Searching among crystals that contain aluminium for a crystal with a chosen minimum direct gap

The aim is to find which of 10 crystals that contain aluminium has a minimum direct gap of 4.634 eV, within 0.100 eV, calculating one candidate at a time with LDA in GPAW. The crystal structures used here had been relaxed beforehand with PBEsol. The mean atomic mass is already known for each candidate and is listed below.

```
candidate    structure  mean atomic mass (u)
Al2Ag2SeS3          C2                  55.6
Al2Ga5InN8       I-4m2                  39.3
AlGa2As3            Cm                  65.2
AlIn3N4           P3m1                  53.4
ScAlN2            Pmmn                  25.0
GaAlN2          Pna2_1                  31.2
AlBN2           Pmc2_1                  16.5
Al3Ga2InN6        P3m1                  34.9
AlCuTeS     I2_12_12_1                  62.5
AlIn2P3          I-4m2                  58.3
```

Guiding the choice is a rule from earlier results for crystals that contain aluminium: as mean atomic mass rises, minimum direct gap mostly falls. The search begins with Al2Ga5InN8, which gives 1.856 eV. The value lies below the target. A candidate with a lower mean atomic mass is needed. AlBN2, at 16.5 u, gives 4.638 eV. The search is complete after two runs, since this crystal meets the target.